Selection of crystals of space group I4mm with a given mean nearest-neighbour distance

This section looks for a mean nearest-neighbour distance of 2.493 Å, to within 0.030 Å, among 11 crystals of space group I4mm. The mean nearest-neighbour distance of each candidate is computed separately with PBEsol in VASP. For all candidates, the mean atomic mass is known in advance:

| candidate | mean atomic mass (u) |
|---|---|
| GaAuSn | 128.5 |
| Fe2Ni2Pt | 84.8 |
| MoSiC | 45.3 |
| LaRhGe3 | 91.9 |
| Sc4In2BN7 | 37.0 |
| Ta4SeS3N4 | 79.6 |
| TiVHg | 99.8 |
| SnPbTeO2 | 97.1 |
| YScAlN3 | 33.8 |
| Al4CoNiPt2 | 77.0 |
| ZrHf2C2N | 81.0 |

Earlier results for crystals of space group I4mm show that those with a higher mean atomic mass mostly have a larger mean nearest-neighbour distance. This trend guides the choice of candidates. The first candidate is Sc4In2BN7, with a mean nearest-neighbour distance of 1.996 Å. The result falls short of the target. The next candidate therefore has a higher mean atomic mass: LaRhGe3 (91.9 u), which gives 2.570 Å. Joining the last two results by a straight line gives about 84.5 u as the mean atomic mass for the target. Fe2Ni2Pt, with 84.8 u, is nearest among those left and gives 2.500 Å. With a result inside the tolerance, this is the crystal sought, found after three runs.